Setting the transverse strain of HfB2 (P6/mmm) through the strain along [0001] under uniaxial stress

For HfB2 (P6/mmm), the aim is to find the strain along [0001] under uniaxial stress at which the transverse strain becomes -0.503 %, within 0.060 %. This was done with r2SCAN, using GPAW 26.7.0. I should say that runs are possible at -3, -1.5, +1.5 and +3 % and at nothing in between.

I started at -1.5 %, which gave 0.291 %.
The value so far is too high. Since a crystal that is stretched in one direction usually shrinks across it, the next setting belongs on the side that corrects this, so I tried +1.5 %, which gives -0.267 %.
The linear estimate from the two latest runs is about +2.8 %. At +3 %, the nearest setting available, the result was -0.509 %.
That meets the target within the tolerance, so there was no need to go further. In all, the search used three runs.